Target: a band gap of 0.49 eV for Al2GaInSb4 (P3m1), within 0.02 eV. Calculations with r2SCAN in GPAW 26.7.0 search over biaxial strain in the (0001) plane. Structures were relaxed beforehand with PBEsol. The search is limited to runs at -3, -2, -1 and 0 %.

The first run, at 0 %, gives 0.33 eV.

The first run sat at the edge of the settings and fell short. Only one side is left to try. -1 % comes next and yields 0.44 eV.

The step helped but fell short. A run further on, at -3 %, yields 0.56 eV.

The last two runs, joined by a straight line, point to about -1.8 %. -2 % is the closest available and gives 0.52 eV.

No available setting hits 0.49 eV. The results for the neighbours -2 % and -1 % bracket it without either falling within tolerance. The best is -2 % at 0.52 eV. Linear interpolation estimates about -1.6 %.